# Screening of crystals of space group R32 that contain oxygen for a specified maximum zone-centre phonon frequency without LO shift

The task is to find which of 8 crystals of space group R32 that contain oxygen has a maximum zone-centre phonon frequency without LO shift of 783.7 cm⁻¹, to within 2.0 cm⁻¹. The maximum zone-centre phonon frequency without LO shift is calculated for one candidate at a time with SevenNet-0+D3(BJ) in SevenNet 0.13.0.

The mean nearest-neighbour distance of each candidate is known from earlier calculations and is listed below.

| candidate | mean nearest-neighbour distance (Å) |
|---|---|
| SrZrAl2O6 | 1.9613 |
| CsLiBi2O6 | 2.2269 |
| BaAl2SnO6 | 2.0093 |
| ZrAl2PbO6 | 1.9738 |
| CaZrAl2O6 | 1.9383 |
| BaZrAl2O6 | 1.9997 |
| SrTiAl2O6 | 1.9043 |
| LaScAl2O6 | 1.9626 |

The selection draws on earlier results for crystals of space group R32 that contain oxygen, in which a larger mean nearest-neighbour distance has mostly been accompanied by a lower maximum zone-centre phonon frequency without LO shift. SrZrAl2O6 was calculated first and gives 803.9 cm⁻¹. Since the value is too high, the search moves to a larger mean nearest-neighbour distance and takes ZrAl2PbO6 (1.9738 Å), which yields 790.2 cm⁻¹. The value exceeds the target. We therefore moved to BaZrAl2O6, whose mean nearest-neighbour distance is larger at 1.9997 Å, and obtained 777.0 cm⁻¹. Search closed after three runs. On the results to date and the rule used to guide the search, the required crystal should have a mean nearest-neighbour distance between 1.9738 Å and 1.9997 Å. None of the candidates not yet tried falls within that range. The nearest result was that of ZrAl2PbO6, at 790.2 cm⁻¹.